A search over the strain along [001] under uniaxial stress for a target density of HfSO (P2_13)

We seek the strain along [001] under uniaxial stress at which HfSO (P2_13) has a density of 8.13 g/cm³. A deviation of 0.01 g/cm³ is accepted. The density is calculated with r2SCAN, using the unnamed plane-wave code. Only the settings -3, -1.5, 0, +1.5 and +3 % can be computed. Values between them are not available.

A first calculation at +1.5 % yields 8.16 g/cm³.

So far the result is too high. It is known that stretching a crystal usually lowers its density. The search therefore moves to +3 %. The value there is 8.12 g/cm³.

This lies within the tolerance of the target, so the search ends.